**The biaxial strain in the (001) plane that gives Zr2HfTiN4 (P2/m) a chosen volume per atom**

At what biaxial strain in the (001) plane does the volume per atom of Zr2HfTiN4 (P2/m) come to 11.42 Å³, within a tolerance of 0.02 Å³? Calculations with PBEsol in VASP are used to find out. Calculations for this entry are available only at 0, +1.2, +2.4 and +3.6 %.

The first run, at 0 %, gives 11.11 Å³.
The value so far is too low, and since stretching a crystal usually gives it more volume, the next setting to try is +2.4 %, which gives 11.41 Å³.
This result lies within the tolerance, and the search ends.